Here are 8 crystals of space group R3 that contain fluorine. We want one whose elastic constant C13 comes to 26 GPa, within 1 GPa. Candidates are calculated one after another with SevenNet-0 in SevenNet 0.13.0. For each candidate, the volume per atom comes from earlier calculations. They are listed below.

```
candidate       volume per atom (Å³)
Ba3Mg2CdB3O9F3                 14.52
NaH6SO6F                        8.39
CsTlPb2F6                      22.55
CsInPb2F6                      22.87
Ba3Mg2HgB3O9F3                 14.70
NaH6SeO6F                       9.07
Ba3CaMg2B3O9F3                 14.58
CsNaPb2F6                      20.75
```

In earlier results for crystals of space group R3 that contain fluorine, those with a larger volume per atom mostly had a lower elastic constant C13. This rule shapes which candidate comes next.

The first calculation is for Ba3Mg2HgB3O9F3. It yields 46 GPa. The result is too high. The next pick is CsInPb2F6, with a larger volume per atom of 22.87 Å³. It returns 11 GPa. By a linear estimate, the target sits at a volume per atom of about 19.37 Å³. The best match left is CsNaPb2F6, whose volume per atom is 20.75 Å³. The calculation gives 26 GPa. That result is close enough to the target of 26 GPa. The search ends with this crystal.